## Adjusting the pressure to set the volume per atom of LuTaO4 (P-4m2)

For LuTaO4 (P-4m2), we searched for the pressure yielding a volume per atom of 10.712 Å³ within 0.020 Å³, with each run calculated at the PET-MAD-S 1.6 level in UPET. Runs can be carried out only at 0, 3, 6 and 9 GPa, with no intermediate settings.

At 0 GPa, the initial run returns 11.033 Å³. It is known that pressure lowers the volume per atom. As the value reached so far is too high, the search moves to the side this points to, where 6 GPa gives 10.706 Å³. The result lies close enough to 10.712 Å³ to fall within the tolerance, and no further runs are needed. Interpolated between the runs, the setting giving precisely 10.712 Å³ lies at about 5.89 GPa.